At which pressure does the lattice parameter c of GaInAsN (R3m) come to 26.126 Å, within 0.050 Å? This is answered with rVV10 in the unnamed plane-wave code. Values can be obtained at 0, 1, 2, 3 and 4 GPa, but not in between.

At 0 GPa, the first run gives 26.662 Å.

The result so far is too high. Since pressure usually shortens the lattice parameters, the next setting is 1 GPa. It gives 26.356 Å.

A straight line through the last two runs reaches the target at about 1.8 GPa. The nearest setting available is 2 GPa. It gives 26.113 Å.

That is within the tolerance, so no further run is needed.